We want to find the strain along [001] under uniaxial stress at which the transverse strain of HfSnO4 (Cmmm) reaches -0.411 %, within 0.080 %. We answer this with calculations using PBEsol in VASP. The runs are limited to -2.4, -1.2, +1.2 and +2.4 %.

At +2.4 %, the first run gives -0.791 %.

The value so far is too low. We know that a crystal that is stretched in one direction usually shrinks across it. So the next run used -1.2 %. It gave 0.405 %.

A linear estimate from the last two runs gives about +1.3 %. The closest setting we have is +1.2 %. The run there gives -0.398 %.

That is close enough to the target of -0.411 %. The search stops here.